One candidate at a time, the formation energy of 8 crystals that contain molybdenum is calculated with r2SCAN in the unnamed plane-wave code until one comes to 0.1196 eV/atom, within 0.0100 eV/atom.

The volume per atom of each candidate is known from previous calculations:

```
candidate    structure  volume per atom (Å³)
CoNiMo2           Pmmm                12.774
W3Mo2C5          P-6m2                10.390
MoPb2           P6_222                22.064
Ti3Mo2            R-3m                16.195
MoN        zinc blende                12.398
WMo               Pmm2                15.776
Mo2C             P-31m                12.440
V6Mo               R-3                13.576
```

Among crystals that contain molybdenum, a larger volume per atom mostly goes with a higher formation energy, according to earlier results. The search uses this.

Run 1 is Mo2C. Its formation energy is -0.1534 eV/atom.

Since the value is below the target, a candidate with a larger volume per atom follows: Ti3Mo2, at 16.195 Å³. Result: -0.1117 eV/atom.

To bring the value up, MoPb2 is taken next, with a larger volume per atom of 22.064 Å³. It gives 0.6966 eV/atom.

Outcome: none. Interval for the volume per atom, from the results and the search rule: 16.195 Å³ to 22.064 Å³. Untried candidates in that interval: none. Closest result: Ti3Mo2, -0.1117 eV/atom.